## On the biaxial strain in the (001) plane needed for a given volume per atom in Fe4Ni (Fmmm)

For Fe4Ni (Fmmm), the aim is a volume per atom of 10.950 Å³, within 0.030 Å³, and the biaxial strain in the (001) plane needed for it is sought through calculations with PBEsol in VASP 6.6.1. Runs could be performed at -2, -1, 0, +1 and +2 % and at no other settings.

The search begins at 0 %, which gives 10.833 Å³. Here the value was too low, and stretching a crystal usually gives it more volume. The next setting chosen on that basis was +2 %, giving 11.088 Å³. Drawing a straight line through the last two results puts the target near +0.9 %, so the next run is at +1 %, the closest setting available. It gives 10.962 Å³. Since this is within the tolerance of the target value, the search was complete after three runs.